At which pressure does the minimum direct gap of KBr (rock salt) come to 4.736 eV, within a tolerance of 0.030 eV? To answer this, a series of PBEsol calculations was run in Quantum ESPRESSO 7.5. Calculations are available only at 0, 1.5, 3 and 6 GPa, so the answer can be given only in terms of these settings.

The first run, at 0 GPa, gives 4.364 eV.
The opening run used a setting at the limit of the range, and its value turned out to be too low. This left only one side of the range open, so the search moved on to 3 GPa, where the value was 4.740 eV.
This lies within the tolerance of the target, and the search therefore ends here.